In this section I look for the strain along [110] under uniaxial stress that brings the volume per atom of ZnGeP2 (I-42d) to 20.198 Å³, within 0.020 Å³, with calculations done in VASP at the r2SCAN level. Only the settings 0, +1, +2 and +3 % were available for the runs.

The search begins at 0 %, where the result is 19.868 Å³. Physics gives a clear hint here: stretching a crystal usually gives it more volume. With the value too low, the next setting to try was +1 %, and it produced 19.980 Å³.

According to a straight line through the last two points, the target lies at about +2.9 %. The nearest setting that can be used is +3 %, which gives 20.194 Å³. This meets the target of 20.198 Å³ within the tolerance, which brought the search to an end.